In this example, the question is which of 16 films that contain potassium has an ionisation energy of 4.749 eV, within 0.200 eV. We calculate the ionisation energy for one candidate at a time, using PBE in Quantum ESPRESSO. From earlier calculations we already know the band gap of each candidate. The table lists them.

```
candidate           crystal structure                    film  band gap (eV)
KMgAs(100)                     P4/nmm                  11.4 Å            0.8
K2Si2Pb2O7(10-10)                 P-3                   5.0 Å            3.2
KBr(001)                    rock salt                   6.7 Å            4.4
K2PtF6(10-10)                   P-3m1                  15.3 Å            2.4
CsK3Cl4(11-20)                   R-3m                  11.6 Å            4.2
K2NaCl3(11-20)                  P-3m1                   6.5 Å            4.1
K2IBr(110)                     P4/mmm                  11.9 Å            3.3
KInTe2(101)                    I4/mcm                  11.3 Å            1.3
KLaPdO3(100)                     C2/m                   6.5 Å            0.4
CsKSnCl6(110)                   F-43m                   7.4 Å            2.7
K2TaAgS4(010)                    Fddd                  13.5 Å            2.0
K4I2O(100)                     I4/mmm                  13.4 Å            1.0
RbKGeF6(11-20)                   P3m1                   5.9 Å            5.5
K6Au6Ge3Se8S4(010)                  –  10 Å, S at the surface            1.5
KIO4(001)                      I4_1/a                  13.0 Å            2.5
KCl(110)                    rock salt                  15.8 Å            4.3
```

Among films that contain potassium, those with a larger band gap have mostly shown a higher ionisation energy in earlier results. That rule guides the choice here.

To start, we calculate K2PtF6(10-10) and obtain 5.818 eV. The value lies above the target. A crystal with a smaller band gap is therefore next: KInTe2(101), whose band gap is 1.3 eV. It gives 4.793 eV. With 4.793 eV, KInTe2(101) meets the target of 4.749 eV. The search took two runs.